The aim is to find, among 9 crystals that contain zirconium, one with a Young's modulus of 129 GPa, within 9 GPa. We calculate the Young's modulus for one candidate at a time with PET-OMAD-S in UPET. The table below lists the formation energy of each candidate, as found in earlier calculations.

```json
[
  {"candidate": "YZr3B8 (P6/mmm)", "formation energy (eV/atom)": -0.9702},
  {"candidate": "ZrTaVSi6 (P2)", "formation energy (eV/atom)": -0.5637},
  {"candidate": "ScZr3B2C4 (Amm2)", "formation energy (eV/atom)": -0.7147},
  {"candidate": "Zr4AlSn (P-6m2)", "formation energy (eV/atom)": -0.4560},
  {"candidate": "Zr2AlRh4Bi (R-3m)", "formation energy (eV/atom)": -0.7575},
  {"candidate": "ZrNbN2 (C2/m)", "formation energy (eV/atom)": -1.6414},
  {"candidate": "Zr3HfGa2 (Fmm2)", "formation energy (eV/atom)": -0.4900},
  {"candidate": "ZrHfSi2SeS (Imm2)", "formation energy (eV/atom)": -1.2107},
  {"candidate": "ZrHfSi2 (Pmn2_1)", "formation energy (eV/atom)": -0.9655}
]
```

The choice is guided by earlier results for crystals that contain zirconium, where the Young's modulus is mostly lower when the formation energy is higher.

First up is ZrNbN2. Its Young's modulus comes out at 358 GPa. Since that is too high, we pick ZrHfSi2, whose formation energy is higher at −0.9655 eV/atom. Its result is 219 GPa. Going by a linear estimate through the last two results, the target needs a formation energy of about −0.5279 eV/atom. Next is ZrTaVSi6, closest at −0.5637 eV/atom, which gives 267 GPa. With ZrTaVSi6, the result moved away from the target instead of toward it. The formation energy isn't all that counts, so we go on with the search. Since that is too high, we pick Zr4AlSn, whose formation energy is higher at −0.4560 eV/atom. Its result is 131 GPa. This crystal is the one we were after, and the search ends.